We searched among 12 crystals of space group Cm for one with a longitudinal speed of sound of 7.7 km/s, within 0.2 km/s, calculating the longitudinal speed of sound with MACE-MPA-0 in MACE 0.3.16 for one candidate at a time. For each candidate, the mean nearest-neighbour distance obtained in earlier calculations is given in the table below.

```json
[
  {"candidate": "TaNb3N4", "mean nearest-neighbour distance (Å)": 2.2226},
  {"candidate": "Ga2In4As3P3", "mean nearest-neighbour distance (Å)": 2.5267},
  {"candidate": "Ga12BiSb4AsP6", "mean nearest-neighbour distance (Å)": 2.4533},
  {"candidate": "AlGaBi2", "mean nearest-neighbour distance (Å)": 2.7693},
  {"candidate": "Ta2Nb4C3", "mean nearest-neighbour distance (Å)": 2.1913},
  {"candidate": "GaIn4Sb4P", "mean nearest-neighbour distance (Å)": 2.6821},
  {"candidate": "AlIn5P6", "mean nearest-neighbour distance (Å)": 2.5165},
  {"candidate": "FeCo3B4", "mean nearest-neighbour distance (Å)": 1.9758},
  {"candidate": "Cd2MoSiO7", "mean nearest-neighbour distance (Å)": 1.8187},
  {"candidate": "Nb4CN3", "mean nearest-neighbour distance (Å)": 2.2372},
  {"candidate": "TaNb2AlCo8", "mean nearest-neighbour distance (Å)": 2.4814},
  {"candidate": "Zr3NbWMoN6", "mean nearest-neighbour distance (Å)": 2.2246}
]
```

Among crystals of space group Cm, earlier results indicate that a larger mean nearest-neighbour distance is mostly accompanied by a lower longitudinal speed of sound. This relation was used to select the next candidate. We began with GaIn4Sb4P, for which the calculation yields 3.6 km/s. The value falls short of the target, and we therefore selected FeCo3B4, whose mean nearest-neighbour distance of 1.9758 Å is smaller. Its calculation gives 7.6 km/s. The crystal thus meets the target of 7.7 km/s within the tolerance and is the one the search was aimed at.